Finding the biaxial strain in the (001) plane that gives Cu3Pd (Cu3Au type) a target volume per atom

Calculations with PET-MAD-S 1.6 in UPET 0.3.1 are used to find out at which biaxial strain in the (001) plane the volume per atom of Cu3Pd (Cu3Au type) equals 12.24 Å³, to within 0.03 Å³. Runs are available only at the following settings: -4.5, -3, -1.5 and 0 %.

The first run, at 0 %, gives 12.36 Å³. A result that is too high can be corrected with a known relation, namely that stretching a crystal usually gives it more volume. Following it, the search continues at -3 %, which gives 12.03 Å³. A straight line through the last two runs reaches the target at about -1.1 %. The nearest available setting is -1.5 %, which gives 12.22 Å³. This result is within the tolerance, so the search ends here.